This search addresses the pressure at which YAlInN3 (Imm2) attains a minimum direct gap of 2.23 eV (tolerance 0.04 eV), using GPAW at the r2SCAN level. No settings other than 0, 4, 8 and 16 GPa were available for the calculations.

A value of 2.31 eV results from the initial calculation at 16 GPa. The value from the first run at an extreme setting was found to be too high, which left settings on one side only. 4 GPa was taken next and gave 1.99 eV. The results at 4 GPa and 16 GPa lie on either side of the target, so 8 GPa is chosen next. It yields 2.11 eV. No setting meets the tolerance. The neighbouring settings 8 GPa and 16 GPa give results either side of the target of 2.23 eV, but neither lies close enough. The nearer is 16 GPa, with 2.31 eV, and a straight line between the two results reaches 2.23 eV at about 12.8 GPa.